**Searching films that contain selenium for a wanted electron affinity**

Which of 12 films that contain selenium has an electron affinity of 5.05 eV, within 0.03 eV? To answer this, we run LDA calculations in CP2K, one candidate at a time. Before these calculations, we relax the crystal structures with PBE.

The following table shows the band gap of the candidates, which earlier calculations provide.

| candidate | crystal structure | film | band gap (eV) |
|---|---|---|---|
| Sc4Se2SO3(100) | C2 | 4.4 Å | 1.58 |
| GaCuSeS(010) | Cc | 7.8 Å | 1.10 |
| ZnCdSe2(11-20) | R3m | 12.6 Å | 1.16 |
| Sn2TeSe(11-20) | R-3m | 8.8 Å | 0.66 |
| Zn2Hg2TeSe2S(11-20) | R3m | 6.4 Å | 1.12 |
| Mg6Te2SeS3(10-10) | P31m | 19.2 Å | 2.04 |
| Pb2SeS(110) | P4mm | 9.2 Å | 0.83 |
| Cd5Te3Se2(010) | Cm | 6.9 Å | 1.40 |
| Ga2SeS2(100) | Imm2 | 7.5 Å | 2.02 |
| Na3AsSe4(100) | P-42_1c | 18.6 Å | 0.54 |
| Mg2Zn3SnSe3S3(10-10) | P31m | 12.1 Å | 1.41 |
| MgZnSe2(11-20) | R3m | 16.6 Å | 1.70 |

Earlier results for films that contain selenium show that those with a larger band gap mostly have a smaller electron affinity. I use this to guide the choice.

We begin the search with Zn2Hg2TeSe2S(11-20). Its electron affinity comes out as 4.54 eV. With the result below the target, we turn to a smaller band gap. The candidate Na3AsSe4(100) has a band gap of 0.54 eV and gives 5.03 eV. This matches 5.05 eV within the tolerance, so the search ends here after two runs.